### Step by step: choosing the pressure for a wanted lattice parameter c in Gd2GaAu2P (P-6m2)

Using PBEsol in the unnamed plane-wave code, we will search for the pressure at which the lattice parameter c of Gd2GaAu2P (P-6m2) comes to 7.465 Å, allowing a deviation of 0.020 Å. You cannot pick any value you like here. Runs are possible at 0, 2, 4, 6 and 8 GPa, and at no other settings.

Our first try is at 0 GPa, and it gives 7.635 Å. So far the value is too high. Since pressure usually shortens the lattice parameters, the next setting should lie on the side this points to, so we try 2 GPa. It gives 7.522 Å. Right direction, not far enough. So the next setting is 6 GPa, and the result is 7.318 Å. A straight line through the last two runs reaches the target at about 3.1 GPa. The nearest available setting is 4 GPa, which gives 7.417 Å. Neighbouring settings 2 GPa and 4 GPa bracket the target of 7.465 Å, yet neither comes within the tolerance, so no setting works here. Of the two, 4 GPa comes closest, giving 7.417 Å. Drawing a straight line between the two results, we would reach the target at about 3.1 GPa.